# Finding the biaxial strain in the (10-10) plane that gives GaSb (wurtzite) the wanted volume per atom

The question is simple to state: what biaxial strain in the (10-10) plane gives GaSb (wurtzite) a volume per atom of 29.2 Å³, to within 0.1 Å³? Calculations with PET-OMat-S in UPET provide the answer. The settings at which I am able to carry out runs are -2, -1, 0, +1 and +2 %.

A run at +2 % comes first, and it yields 30.9 Å³. My result is too high at this point. Since stretching a crystal usually gives it more volume, the next setting should be 0 %. It gives 30.0 Å³. From the last two runs, a straight line suggests about -1.8 %. I take -2 %, the nearest available setting, which gives 29.2 Å³. With this I have reached 29.2 Å³ within the tolerance, after three runs in all.